At which pressure does the change in volume per atom of Ti3Cu5IrW (Amm2) reach −2.2 %, within 0.2 %? PET-MAD-S 1.6 calculations in UPET are used to find out. Only 2, 4, 6 and 8 GPa can be used as settings for the runs.

The first run, at 6 GPa, gives −3.3 %. The result falls short of the target. A run at 8 GPa shows which way to move, giving −4.3 %. A straight line through the last two results puts the target near 3.8 GPa. We run the nearest available setting, 4 GPa, and get −2.3 %. The value of −2.3 % at 4 GPa is within tolerance, so the search stops after three runs.